# A crystal with a chosen effective electron mass, picked from crystals that contain nitrogen

This entry searches 8 crystals that contain nitrogen for one with an effective electron mass of 0.19 mₑ, within 0.01 mₑ. Candidates are calculated one by one with r2SCAN in the unnamed code.

The minimum direct gap of each candidate is known from earlier calculations. The table lists them.

| candidate | structure | minimum direct gap (eV) |
|---|---|---|
| AgPN2 | I-42d | 3.1 |
| GaInN2 | P-3m1 | 1.1 |
| Al2GaInN4 | P-6m2 | 2.1 |
| SiGeSnN4 | Cm | 1.6 |
| Lu5Y2GaN8 | P4/mmm | 0.5 |
| YInAsN | P3m1 | 1.3 |
| Lu3Si5N9O | Pbcm | 3.7 |
| NaLi3H8N4 | C2 | 3.3 |

Earlier results for crystals that contain nitrogen show that a larger minimum direct gap mostly goes with a larger effective electron mass. This guides the choice. Run 1 is SiGeSnN4. Its effective electron mass comes out as 0.28 mₑ. That is too high. So the next candidate has a smaller minimum direct gap: GaInN2, with 1.1 eV. It gives 0.11 mₑ. The last two results, joined by a straight line, point to a minimum direct gap of about 1.3 eV. YInAsN, at 1.3 eV, is the closest left. It gives 0.19 mₑ. That matches 0.19 mₑ. Search done after three runs.